We seek, among 13 crystals of four elements, a crystal whose mean nearest-neighbour distance is 2.56 Å to within 0.02 Å. Each candidate is calculated in turn using MACE-MPA-0 in MACE 0.3.16. The candidates and their known mean atomic masses:

```
candidate    structure  mean atomic mass (u)
Cs2SiSnO4        P-3m1                 59.58
AlGaIn2As4        Pmm2                 78.25
YAlInN3           P3m1                 45.45
ScInCdSe4         P222                 84.01
Mn3Ga2Co6Si     I4/mmm                 57.16
NiPtAsI           P3m1                113.90
TaCr4CN4          P3m1                 45.70
Cd3TeSeS          Imm2                 95.98
Zr2NbSiO8         Cmmm                 35.95
LaHf2AgO6       P4/mmm                 69.98
Hf2TiC2N         P-3m1                 73.81
Sr2TiSnO6       P4/mbm                 43.78
CdHgPBr           Pmm2                105.97
```

Earlier results for crystals of four elements show that those with a higher mean atomic mass mostly have a larger mean nearest-neighbour distance. This guides the choice of the next candidate.

The first candidate is YAlInN3. Its mean nearest-neighbour distance comes out as 2.24 Å. The result falls short of the target. We therefore choose Hf2TiC2N, whose mean atomic mass is higher (73.81 u), and obtain 2.25 Å. The result is below target, so a higher mean atomic mass is called for. CdHgPBr has 105.97 u and comes out at 2.57 Å. Since this agrees with the target 2.56 Å, the crystal sought has been found.